Goal: which of 12 crystals with the Heusler structure has a density of states near the Fermi level of 1.118 states/eV per atom, within 0.040 states/eV per atom? Density of states near the Fermi level calculated one candidate at a time, with rSCAN in GPAW.

Mean atomic mass is already known for every candidate. Listed below.

| candidate | mean atomic mass (u) |
|---|---|
| LiIn2Rh | 85 |
| LiPd2Ge | 73 |
| TaWMo2 | 139 |
| LiAl2Rh | 41 |
| RuWMo2 | 119 |
| LiPd2Si | 62 |
| NiRh2Sn | 96 |
| MnRh2Sn | 95 |
| LiGa2Rh | 62 |
| NbIrRu2 | 122 |
| CuRh2Sn | 97 |
| TiTaW2 | 149 |

Among crystals with the Heusler structure, earlier results link a higher mean atomic mass to a higher density of states near the Fermi level in most cases. The choice follows this.

Began with MnRh2Sn, which gives 0.317 states/eV per atom.

This is below the target, so a crystal with a higher mean atomic mass is next: TaWMo2, with 139 u. It gives 0.429 states/eV per atom.

Under target, so higher mean atomic mass next. Candidate TiTaW2, mean atomic mass 149 u. Result: 1.144 states/eV per atom.

This crystal is the one we wanted. Search done after three runs.